We have 10 crystals that contain selenium and want the one with a minimum direct gap of 2.740 eV, allowing 0.090 eV. The minimum direct gap is calculated with RPBE in PySCF for one candidate at a time. The structures used here come from an earlier relaxation with PBEsol.

Before starting, here is the mean atomic mass of every candidate:

| candidate | structure | mean atomic mass (u) |
|---|---|---|
| Pb3SeS2 | P-3m1 | 127 |
| CdSe | zinc blende | 96 |
| Lu2SeO2 | P-3m1 | 92 |
| CaSe | rock salt | 60 |
| CsRb3Se6 | Cm | 86 |
| BiSbSe3 | Pnma | 114 |
| K2Se | antifluorite | 52 |
| La2SeO2 | P-3m1 | 78 |
| CsK3Se6 | Cm | 72 |
| Y2SeO2 | P-3m1 | 58 |

We pick candidates with one trend in mind. In earlier results for crystals that contain selenium, a higher mean atomic mass mostly came with a smaller minimum direct gap.

For CsK3Se6, our first candidate, the calculation gives 0.989 eV. The result is below the target. We therefore pick a crystal with a lower mean atomic mass, K2Se (52 u), and get 2.691 eV. This lies within the tolerance of the target, so we have found our crystal.